At which strain along [001] under uniaxial stress does the transverse strain of Cu3N (ReO3 type) reach −0.10 %, within 0.02 %? This is answered here by calculations with PBEsol in VASP. For this question, results exist at -1, -0.5, +0.5 and +1 % only.

A first calculation at −0.5 % yields 0.09 %. Because a crystal that is stretched in one direction usually shrinks across it, a result that is too high tells us which side to search on. The next run uses +0.5 % and gives −0.09 %. This is close enough to −0.10 % to stop, after two runs in total.